Locating a crystal with a specified maximum zone-centre phonon frequency without LO shift among crystals that contain hafnium

Among 12 crystals that contain hafnium, a crystal with a maximum zone-centre phonon frequency without LO shift of 695 cm⁻¹, within 20 cm⁻¹, was sought. Candidates were calculated one after another with MACE-MPA-0 in MACE 0.3.16. Earlier calculations had provided the mean nearest-neighbour distance for every candidate. These values are given in the following table.

```
candidate	structure	mean nearest-neighbour distance (Å)
Hf3VCN3	Amm2	2.21
ZrHf5C6	C2/m	2.32
Hf2CoIr3Si4	C222	2.45
HfTi3Se8	Cmmm	2.67
HfWSi	I4mm	2.72
HfVO4	I-4m2	1.99
HfTi2MoO8	P422	1.95
HfSiS4	I4_1/amd	2.21
HfCr2WN4	P3m1	2.11
Hf2SN	Pmm2	2.41
Hf5NbC6	C2/m	2.30
HfNbO4	I-4m2	2.07
```

For crystals that contain hafnium, a larger mean nearest-neighbour distance had mostly coincided with a lower maximum zone-centre phonon frequency without LO shift in earlier results, so candidates were selected with this in mind.

The first candidate was HfWSi, whose maximum zone-centre phonon frequency without LO shift came out as 247 cm⁻¹.

Since the result was too low, the next candidate was chosen with a smaller mean nearest-neighbour distance. This was HfNbO4 (2.07 Å), which gave 452 cm⁻¹.

The result was too low. A candidate with a smaller mean nearest-neighbour distance was therefore chosen, HfTi2MoO8 at 1.95 Å, and it gave 677 cm⁻¹.

It was thus the crystal the search had aimed at, and no further candidates were examined.